Suppose we need a longitudinal speed of sound of 7.80 km/s, within 0.10 km/s, and have 8 crystals of space group Pmc2_1 that contain oxygen to choose from. Using SevenNet-l3i5 in SevenNet, we calculate the longitudinal speed of sound of one candidate after another.

From earlier calculations we already know the mean nearest-neighbour distance for each candidate:

```json
[
  {"candidate": "NaInSnO4", "mean nearest-neighbour distance (Å)": 2.14},
  {"candidate": "ZnCdO2", "mean nearest-neighbour distance (Å)": 2.06},
  {"candidate": "LiInSnO4", "mean nearest-neighbour distance (Å)": 2.03},
  {"candidate": "Zr2S3O", "mean nearest-neighbour distance (Å)": 2.41},
  {"candidate": "MgZnO2", "mean nearest-neighbour distance (Å)": 1.99},
  {"candidate": "BaSrHf2O6", "mean nearest-neighbour distance (Å)": 2.21},
  {"candidate": "Mg3NiSi2O8", "mean nearest-neighbour distance (Å)": 1.77},
  {"candidate": "Mg3ZnSi2O8", "mean nearest-neighbour distance (Å)": 1.77}
]
```

We can use a trend from earlier results: in crystals of space group Pmc2_1 that contain oxygen, a larger mean nearest-neighbour distance usually comes with a lower longitudinal speed of sound. The calculation for MgZnO2, the first candidate, gives 6.55 km/s. Since the value is too low, the next candidate has a smaller mean nearest-neighbour distance: Mg3NiSi2O8 with 1.77 Å, giving 7.79 km/s. After two runs, Mg3NiSi2O8 reaches 7.79 km/s, which meets the target of 7.80 km/s.